This search looks for the pressure that brings the density of ScAlGa2N4 (P3m1) to 4.758 g/cm³ within 0.020 g/cm³. All runs use PET-OMAD-S in UPET. Only the settings 0, 4, 8 and 16 GPa were available for the runs.

With the setting at 0 GPa, the first result is 4.692 g/cm³. The value so far is too low. Since pressure raises the density, the next setting is 8 GPa, which gives 4.896 g/cm³. The last two runs, joined by a straight line, point to about 2.6 GPa. The run is made at 4 GPa, the nearest available setting, with a result of 4.797 g/cm³. No available setting reaches the target of 4.758 g/cm³ within the tolerance. It lies between the results for the neighbouring settings 0 GPa and 4 GPa, but neither comes close enough. The closest is 4 GPa, with 4.797 g/cm³, and a straight line between the two results reaches 4.758 g/cm³ at about 2.5 GPa.